### Biaxial strain in the (0001) plane and the band gap of WTe2 (P6_3/mmc)

We seek the biaxial strain in the (0001) plane for which the calculated band gap of WTe2 (P6_3/mmc) equals 0.697 eV within 0.010 eV. All runs use r2SCAN in VASP 6.6.1. All calculations used structures previously relaxed with rev-vdW-DF2. For this question, the available settings are -4.5, -3, -1.5 and 0 % only.

A first calculation at -3 % gives 0.756 eV.
The result exceeds the target, but from one run alone the direction of change is unknown. A second run at -4.5 % gives 0.694 eV.
This is within the tolerance, so the search ends.
If the runs are interpolated, the setting that gives exactly 0.697 eV is about -4.43 %.